Which of 14 crystals that contain molybdenum has a maximum zone-centre phonon frequency without LO shift of 221.65 cm⁻¹, to within 20.00 cm⁻¹? To answer this, the maximum zone-centre phonon frequency without LO shift is calculated with MACE-MPA-0 in MACE for one candidate at a time. For each candidate, the mean nearest-neighbour distance has been determined in earlier calculations. These values are collected below.

| candidate | structure | mean nearest-neighbour distance (Å) |
|---|---|---|
| W3Mo5N8 | P-6m2 | 2.159 |
| Cr2Mo5 | Fmmm | 2.607 |
| TaCo4Mo | P-6m2 | 2.476 |
| CoRuMo2 | P3m1 | 2.607 |
| Sr2CrMoO8 | I-4m2 | 1.877 |
| Ba2TiMoS6 | P-3m1 | 2.634 |
| Fe3Mo3Sn2 | Amm2 | 2.587 |
| HfTi2MoSi4 | Pmm2 | 2.563 |
| TaNiWMo | F-43m | 2.701 |
| Li4Ru3MoP4 | Amm2 | 2.416 |
| CrMoC2 | P-3m1 | 2.105 |
| Ti2NiMo3 | Cm | 2.644 |
| Al5CuWMo | P4/mmm | 2.632 |
| Ru2Mo2CN3 | P3m1 | 2.087 |

Previous results for crystals that contain molybdenum indicate that the maximum zone-centre phonon frequency without LO shift is mostly lower where the mean nearest-neighbour distance is larger. This relation informs the selection. For Li4Ru3MoP4, the first candidate, the calculation yields 424.92 cm⁻¹. Being too high, this value points to a crystal with a larger mean nearest-neighbour distance. TaNiWMo, with 2.701 Å, is calculated next and gives 187.31 cm⁻¹. On a linear estimate, the target should be met at a mean nearest-neighbour distance near 2.660 Å. Ti2NiMo3, with a mean nearest-neighbour distance of 2.644 Å, is the nearest of the remaining crystals and gives 233.95 cm⁻¹. Accordingly, this is the crystal that was looked for, and no further candidates need be examined.